Using HSE06@PBE in GPAW 26.7.0, I look for the strain along [100] under uniaxial stress at which the band gap of Mo4Se7S (Pm) equals 1.102 eV, within 0.004 eV. I took crystal structures that had already been relaxed with PBE+D3(BJ). You can choose among -2.4, -1.2, 0, +1.2 and +2.4 %, since these are the settings at which runs can be done.

At +1.2 %, the first result is 1.119 eV.

Too high, but from one point I do not know which way to move. A second run at +2.4 % gives 1.102 eV. Close enough: the search finishes here, after two runs in total.